This study searches among 12 crystals that contain iridium for one with a volume per atom of 10.227 Å³, to within 0.200 Å³, calculating candidates one by one with LDA in VASP.

The mean atomic mass of each candidate is known beforehand and appears in the table below.

| candidate | structure | mean atomic mass (u) |
|---|---|---|
| ZrHgIr4 | F-43m | 176.8 |
| IrMoSi | half-Heusler | 105.4 |
| NiIrSi2 | Pmn2_1 | 76.8 |
| NiIrRu2 | P3m1 | 113.3 |
| PdIrSi2 | Pmc2_1 | 88.7 |
| AuIr | CsCl type | 194.6 |
| Ir3MoO8 | C2/m | 66.7 |
| TiIrRu2O8 | Cmm2 | 47.5 |
| TiFeIrRe | P4mm | 120.5 |
| Cu3Ir | P6_3/mmc | 95.7 |
| NiIr2Si6 | P-3m1 | 68.0 |
| PtIrSi2 | Pmn2_1 | 110.9 |

Previous work on crystals that contain iridium indicates that a higher mean atomic mass usually accompanies a larger volume per atom. This relation helps decide which candidate to try next. For NiIr2Si6, the first candidate, the result is 14.410 Å³. As the result exceeds the target, we turn to a crystal with a lower mean atomic mass, namely TiIrRu2O8 (47.5 u), which yields 10.230 Å³. This crystal is therefore the one that was looked for, and the search ends here.